Which of these 8 point defects in crystals that contain nitrogen has a defect formation energy of 3.66 eV, within 0.20 eV? I calculate the defect formation energy one candidate at a time, with r2SCAN in VASP. Each candidate's outward shift of the neighbours, taken from earlier calculations, is shown below.

```
candidate	crystal structure	defect	mean outward shift of neighbours (Å)
Nb3MoCN2	I4mm	N-on-C antisite, cell of 35 atoms	0.032
Zr4HfN5	I4/m	Zr vacancy, cell of 29 atoms	0.093
Al4Ga2As3N3	P3m1	Ga vacancy (4-fold site), cell of 35 atoms	0.110
Si2Ge3SnN8	Pm	N vacancy (site 4 of 8), cell of 27 atoms	0.149
Hf4CN3	R-3m	Hf vacancy (next to 3 C and 3 N), cell of 31 atoms	0.097
Sc7AlN8	P2/m	N vacancy (site 1 of 4), cell of 31 atoms	0.063
Ca6SiBiN2	Fm-3m	Bi-on-Si antisite, cell of 40 atoms	0.053
Al3B5N8	Cm	B-on-Al antisite (site 2 of 3), cell of 32 atoms	-0.146
```

For point defects in crystals that contain nitrogen, I know from earlier results that the defect formation energy is mostly higher when the outward shift of the neighbours is larger. I pick candidates accordingly.

The first calculation, for the Bi-on-Si antisite in Ca6SiBiN2, gives −2.53 eV.

Too low a result was obtained, and the next candidate, the N vacancy in Si2Ge3SnN8, was picked for its larger outward shift of the neighbours of 0.149 Å. Its result is 4.30 eV.

A straight line through the last two results puts the target at an outward shift of the neighbours of about 0.140 Å. Of those left, the Ga vacancy in Al4Ga2As3N3 comes nearest, at 0.110 Å. It gives 0.62 eV.

I made three runs in total and found nothing. Judging by those results and the search rule, the wanted outward shift of the neighbours lies between 0.110 Å and 0.149 Å. I have no untried candidate there. The closest I got was 4.30 eV, for the N vacancy in Si2Ge3SnN8.